The aim is the pressure at which Al3InN4 (P3m1) has a volume per atom of 11.575 Å³, within 0.040 Å³. Runs with PET-OMat-S in UPET are used to find it. The available settings are limited to 0, 5, 10 and 15 GPa.

At 0 GPa, the first result is 11.897 Å³. So far the value was too high. The next setting, 10 GPa, lies on the side indicated by the fact that pressure lowers the volume per atom. Its result was 11.278 Å³. By a straight line through the two latest values, the target lies at about 5.2 GPa. At 5 GPa, the nearest setting, the result is 11.566 Å³. At 5 GPa, the value 11.566 Å³ lies within the tolerance, and the search ends after three runs.